12 crystals of space group P-6m2 are candidates. Target volume per atom: 13.3 Å³, within 1.0 Å³. Each is calculated in turn with PBE in the unnamed code.

Known mean atomic mass of the candidates:

| candidate | mean atomic mass (u) |
|---|---|
| Ti2OsB2 | 61.52 |
| BaTlN | 118.57 |
| GdOsS3 | 88.73 |
| Ba2SrRe | 137.12 |
| ScSbS3 | 52.58 |
| Bi2Se3 | 130.97 |
| Mg3Sn2N2 | 48.34 |
| Ti2GaS3 | 43.61 |
| RbNbTe2 | 108.39 |
| Rb3Ag | 91.07 |
| V2SiN2 | 31.60 |
| Be3Te | 38.66 |

The choice is guided by earlier results for crystals of space group P-6m2: where the mean atomic mass is higher, the volume per atom is mostly larger. Run 1 is Bi2Se3, with volume per atom at 34.3 Å³. This is too high, so a crystal with a lower mean atomic mass is taken next: GdOsS3, whose mean atomic mass is 88.73 u. It gives 25.9 Å³. The result is too high, so Ti2OsB2 follows, its mean atomic mass lower at 61.52 u. Result 13.0 Å³. That meets the target. The search ends with this crystal after three runs.